### Matching a target volume per atom in SiC (R3m) by varying the biaxial strain in the (0001) plane

For SiC (R3m), a volume per atom of 10.44 Å³ is wanted, within 0.01 Å³. The biaxial strain in the (0001) plane that gives it is found from PBEsol calculations in VASP. Only the settings 0, +0.5, +1 and +1.5 % are available for runs.

The starting point is 0 %. There, 10.35 Å³ is found.

The present value is too low. The side to search is set by a known relation: stretching a crystal usually gives it more volume. Accordingly +0.5 % is used. It yields 10.44 Å³. The result is close enough to 10.44 Å³, and the search is complete.